Calculations with PET-OMAD-S+D3(BJ) in UPET were run to find the biaxial strain in the (0001) plane that brings the mean nearest-neighbour distance of Mo2Te3Se (P3m1) to 2.623 Å, within 0.001 Å. Runs are restricted to -2.25, -1.5, -0.75 and 0 %, and no intermediate settings can be computed.

The search begins at -0.75 %, which gives 2.630 Å. So far the value is too high. Since stretching a crystal usually moves its atoms apart, the next setting lies on the side that corrects this, and -1.5 % gives 2.626 Å. Drawing a straight line through the last two results puts the target near -2.06 %, so the next run is at -2.25 %. It gives 2.622 Å. Since the result falls within the tolerance of the target, the search ends.